The question is which of 9 crystals that contain indium has a minimum direct gap of 1.50 eV, within 0.10 eV. The minimum direct gap is calculated for one candidate at a time with PBE0 in VASP. The structures used were not relaxed with the present method but had been relaxed earlier with PBE. For each candidate, the mean atomic mass is already available:

<table>
<tr><th>candidate</th><th>mean atomic mass (u)</th></tr>
<tr><td>Y2Sc3InN6 (C2/m)</td><td>42.6</td></tr>
<tr><td>Ga3InAs4 (P-43m)</td><td>78.0</td></tr>
<tr><td>AlIn2Sb3 (P3m1)</td><td>103.7</td></tr>
<tr><td>Sc3AlIn2N6 (C2/m)</td><td>39.6</td></tr>
<tr><td>AlIn2N3 (P-3m1)</td><td>49.8</td></tr>
<tr><td>Al2InBN4 (Pm)</td><td>29.5</td></tr>
<tr><td>InCuO2 (P6_3/mmc)</td><td>52.6</td></tr>
<tr><td>In5AsP4 (Imm2)</td><td>77.3</td></tr>
<tr><td>Al3Ga2InN6 (P3m1)</td><td>34.9</td></tr>
</table>

Among crystals that contain indium, minimum direct gap mostly falls as mean atomic mass rises according to earlier results. This trend was used to pick the next candidate.

A first calculation for Sc3AlIn2N6 yields 3.84 eV. As the result is above the target, AlIn2Sb3 was chosen next for its higher mean atomic mass (103.7 u). This gives 1.20 eV. This is too low, so a crystal with a lower mean atomic mass is taken next: In5AsP4, with a mean atomic mass of 77.3 u. It gives 1.52 eV. This crystal meets the tolerance and is the one that was looked for.